Selection from crystals of three elements by basal-plane lattice thermal conductivity at 300 K

Which of 8 crystals of three elements has a basal-plane lattice thermal conductivity at 300 K of 4.40 W/(m K), within 1.00 W/(m K)? To answer this, the basal-plane lattice thermal conductivity at 300 K was calculated for one candidate at a time with PET-OMAD-S in UPET.

Listed below is the transverse speed of sound for each candidate, as known from earlier calculations.

| candidate | transverse speed of sound (km/s) |
|---|---|
| B3AsN2 (I-4m2) | 6.7 |
| Cd2TeS (P-4m2) | 1.6 |
| RbBiS2 (R-3m) | 2.1 |
| NaInSe2 (R-3m) | 2.1 |
| Ga3AsP2 (P3m1) | 3.0 |
| Al2GaSb3 (P3m1) | 2.4 |
| Al2GaAs3 (I-4m2) | 2.9 |
| MgHgTe2 (P3m1) | 1.4 |

Among crystals of three elements, a higher transverse speed of sound has mostly gone with a higher basal-plane lattice thermal conductivity at 300 K in earlier results, and the choice of candidates follows this trend.

1. The first candidate is Al2GaSb3, with a calculated basal-plane lattice thermal conductivity at 300 K of 33.13 W/(m K).
2. Too high. A crystal with a lower transverse speed of sound is chosen, MgHgTe2 (1.4 km/s), and gives 1.33 W/(m K).
3. The linear estimate based on the last two results is a transverse speed of sound of about 1.5 km/s. Of the candidates not yet calculated, Cd2TeS (1.6 km/s) lies nearest and yields 4.89 W/(m K).

This crystal is therefore the one sought, and the search ends here.